For ZnTe (wurtzite), I searched for the biaxial strain in the (0001) plane that gives a density of 5.400 g/cm³ within 0.020 g/cm³, using calculations with r2SCAN in GPAW 26.7.0. My calculations are limited to the settings -1.5, 0, +1.5 and +3 %.

I began with a run at +1.5 %, which gave 5.524 g/cm³.

Because stretching a crystal usually lowers its density, and my value was too high, I tried +3 % next and obtained 5.401 g/cm³. Since this lies within the tolerance, I took it as the final result and stopped.